Using Quantum ESPRESSO at the rev-vdW-DF2 level, we search for the pressure at which CdSnS2 (P4mm) attains a density of 5.28 g/cm³, to within 0.02 g/cm³. The search is restricted to the discrete settings 0, 0.5, 1 and 2 GPa.

An initial run at 0 GPa yields 5.06 g/cm³. The result to date is too low. It is established that pressure raises the density, so the search continues with 0.5 GPa, for which a value of 5.17 g/cm³ is obtained. A linear estimate from the two latest runs gives approximately 1.00 GPa. Running at the nearest available setting, 1 GPa, yields 5.28 g/cm³. Agreement with 5.28 g/cm³ is thus achieved within the tolerance, concluding the search after three runs.